**Finding the pressure that brings WMoO5 (I4mm) to a chosen mean nearest-neighbour distance**

At which pressure does the mean nearest-neighbour distance of WMoO5 (I4mm) reach 1.8267 Å, within 0.0020 Å? Calculations with rev-vdW-DF2 in CP2K answer this. Each candidate setting must come from this list: 0, 5, 10 and 20 GPa.

The search opens at 5 GPa with a result of 1.8488 Å.

So far the result is too high, and physics points the way: pressure usually brings the atoms closer together. The search therefore tries 20 GPa and obtains 1.8270 Å. This result lies close enough to the target of 1.8267 Å, and the search ends after two runs.